We used CP2K with PBEsol to work out which thickness of a film with (10-10) faces gave CdTe (wurtzite) an electron affinity of 4.08 eV, allowing 0.03 eV either way. We did not relax the structures in these runs. That had been done beforehand with r2SCAN. Only the settings 4, 7.9, 11.9 and 15.9 Å are admissible for the calculations.

We started at 15.9 Å and got 4.19 eV.

That first run, at the outermost setting, gave a value that was too high. Nothing lay past it, so we went the other way to 11.9 Å, and the result was 4.07 eV.

This result was close enough to the target of 4.08 eV, and the search ended after two runs.